# Sr2ZrTiO6 (Fm-3m): setting band gap by strain along [111] under uniaxial stress

This search looks for the strain along [111] under uniaxial stress at which the band gap of Sr2ZrTiO6 (Fm-3m) comes to 2.376 eV, to within 0.005 eV. PBEsol calculations, run in VASP. The available settings are 0, +1, +2 and +3 %, and no others can be run.

Starting at 0 %: 2.411 eV.
Run one sat at the edge of the available settings and came out too high. With one side left to search, +2 % is next. Result: 2.340 eV.
The last two runs put the target at about +1.0 % on a straight line. The closest setting, +1 %, gives 2.377 eV.
Close enough to the target of 2.376 eV. Search finished.